Search of crystals that contain cobalt for a wanted formation energy

For 15 crystals that contain cobalt, the aim was to find one with a formation energy of -2.30 eV/atom, within 0.10 eV/atom. The formation energy was obtained one candidate at a time, with PBE+U in VASP.

Known values of the mean atomic mass for all candidates are listed below.

| candidate | structure | mean atomic mass (u) |
|---|---|---|
| Li2Mn3CoO8 | C2/m | 26.1 |
| EuGa4Co | Cmcm | 81.6 |
| Eu2YCo13C2 | P6/mmm | 65.7 |
| Ca2CrCoO5 | Cc | 30.1 |
| Cs6FeCoO5 | Cm | 76.3 |
| K2Co2P2O9 | P-1 | 26.8 |
| VCoBiO6 | P4_2nm | 46.1 |
| Eu2Ga2Co15 | R-3m | 69.9 |
| VCoRhO4 | Imma | 39.5 |
| CrCoCuO4 | Cmcm | 34.1 |
| CsTiCoF7 | Cmcm | 37.3 |
| CsCoB3F12 | Cm | 26.6 |
| Zn3FeCo3O8 | C2/m | 37.1 |
| MnFe3Co2O8 | R-3m | 33.5 |
| Cs2CoSiO4 | Cmc2_1 | 52.1 |

For crystals that contain cobalt, a higher mean atomic mass has been found in earlier results to go mostly with a higher formation energy. The choice was guided by this.

The search was started with VCoRhO4, which gave -1.73 eV/atom. To bring the result down, K2Co2P2O9 was taken next, as its mean atomic mass of 26.8 u is lower. It gave -2.25 eV/atom. With this value the target of -2.30 eV/atom is reached within the tolerance, and this crystal was taken as the answer after two runs.